Target volume per atom of GaAlAs2 (R3m): search over strain along [1-100] under uniaxial stress

At which strain along [1-100] under uniaxial stress does the volume per atom of GaAlAs2 (R3m) reach 23.32 Å³, within 0.04 Å³? Calculations with PET-OMat-S in UPET answer this. The available settings are limited to -3, -1.5, 0, +1.5 and +3 %.

The search starts at 0 %, with a result of 23.68 Å³. So far the result is too high, and because stretching a crystal usually gives it more volume, the search moves to −1.5 %: 23.49 Å³.

The last two runs, joined by a straight line, put the target at about −2.8 %. The run at −3 %, nearest available, gives 23.30 Å³. This meets the target within the tolerance. The search ends after three runs.